The goal is an ionisation energy of 5.758 eV for ZnSe (wurtzite), within 0.005 eV. We look for the thickness of a film with (10-10) faces that gives it. The runs use PBEsol in VASP. The structures were relaxed beforehand. That was done with PBE. There are runs at 3.5, 7, 10.5 and 14 Å. Those are the only settings we can use.

The first run is at 14 Å. It gives 5.713 eV. At the extreme setting used first, the computed value is too low. The remaining settings lie on a single side, and 10.5 Å is taken next. It gives 5.723 eV. Right direction, too small a step. We push on to 3.5 Å. The result is 5.815 eV. Between 3.5 Å and 10.5 Å the value crosses the target. We try 7 Å in that range and get 5.757 eV. That is close enough to the target. The search took four runs.